### A target substitution energy sought within germanium-doped crystals that contain nitrogen

The question addressed here is which of 10 germanium-doped crystals that contain nitrogen reaches a substitution energy of 1.0 eV, with a tolerance of 0.1 eV. It is answered by calculating the substitution energy with PET-OMAD-S in UPET 0.3.1, candidate by candidate. The change in volume per atom of each candidate is known from earlier calculations and is listed below.

```
candidate     crystal structure                      defect  change in volume (%)
AlGa2N3                      R3  Ge-doped, cell of 48 atoms                  −0.1
Sc2Al2InN5                  R3m  Ge-doped, cell of 40 atoms                  −1.2
AlGa2As2N                  Imm2  Ge-doped, cell of 30 atoms                   0.1
In8As5N3                  I-4m2  Ge-doped, cell of 32 atoms                  −0.1
Al5GaP3N3                    Cm  Ge-doped, cell of 36 atoms                   0.8
Zr2InN                 P6_3/mmc  Ge-doped, cell of 32 atoms                  −1.2
Ti2AlN                 P6_3/mmc  Ge-doped, cell of 32 atoms                  −0.5
GaAlN2                     P3m1  Ge-doped, cell of 36 atoms                  −0.2
Sc4Al2GaInN8               P2/m  Ge-doped, cell of 32 atoms                   1.5
Al2In4PN5                    Cm  Ge-doped, cell of 24 atoms                   1.0
```

Previous results for germanium-doped crystals that contain nitrogen suggest that the substitution energy is mostly higher when the change in volume per atom is larger, and the candidates are chosen accordingly. For the first candidate, Ge-doped Al2In4PN5, the calculation yields 2.4 eV. Too high, so Ge-doped AlGa2N3 is tried next, with a smaller change in volume per atom of −0.1 %. Its result is 0.7 eV. Linear estimation from the two latest results points to a change in volume per atom near 0.1 %. The remaining candidate closest to this is Ge-doped AlGa2As2N (0.1 %), for which the result is 1.0 eV. This is close enough to the target of 1.0 eV, and the search concludes with this crystal after three runs.